**Hunting for a particular band gap among crystals of space group P4/mmm**

Among 9 crystals of space group P4/mmm, is there one whose band gap comes to 4.3 eV, within 0.2 eV? The band gap of each candidate is worked out in turn, using HSE06+D3(BJ) in VASP 6.6.1. Each structure had first been relaxed with PBEsol, a separate method from that used for the calculations themselves. Each candidate comes with a known mean atomic mass, listed here:

| candidate | mean atomic mass (u) |
|---|---|
| Cs2NaLaBr2Cl4 | 72.9 |
| AgAu2N | 129.0 |
| Cs2SnPbI6 | 135.3 |
| Rb2AuSbI6 | 125.1 |
| Ca2SO | 32.1 |
| K2GeSnCl6 | 48.2 |
| Rb2AgSbI6 | 116.2 |
| KNa2AuO | 59.6 |
| Mg3ZnO4 | 25.3 |

Among crystals of space group P4/mmm, a higher mean atomic mass has usually gone together with a smaller band gap. That pattern steers the search.

We start with Cs2SnPbI6, which gives 1.2 eV.

Since the value is below the target, a crystal with a lower mean atomic mass comes next. Cs2NaLaBr2Cl4, whose mean atomic mass is 72.9 u, yields 4.4 eV.

This crystal is the one the search set out to find.